Searching crystals of space group P3m1 for a target minimum direct gap

Which of 10 crystals of space group P3m1 has a minimum direct gap of 0.53 eV, within 0.04 eV? We calculate the minimum direct gap one candidate at a time with PBE in Quantum ESPRESSO 7.5. All structures come from a prior relaxation with PBEsol.

We start from the mean atomic mass, already known for all candidates:

```
candidate,mean atomic mass (u)
Al2InAs3,65.6
YAl3Ga2N6,32.8
Ga2B2PN3,29.3
Y3GaN4,49.1
Al2InP3,43.6
Al2InSb3,89.0
Al2B2PN3,18.6
MgZnCd2O4,47.3
BeCdTeSe,82.0
TiGeC2,36.1
```

For crystals of space group P3m1, earlier results link a higher mean atomic mass to a smaller minimum direct gap in most cases, and we pick candidates accordingly. First comes TiGeC2, with a result of 1.44 eV. The result is too high. Next comes BeCdTeSe, whose mean atomic mass is higher at 82.0 u, and it yields 0.51 eV. That makes this crystal the one we want, and we stop here.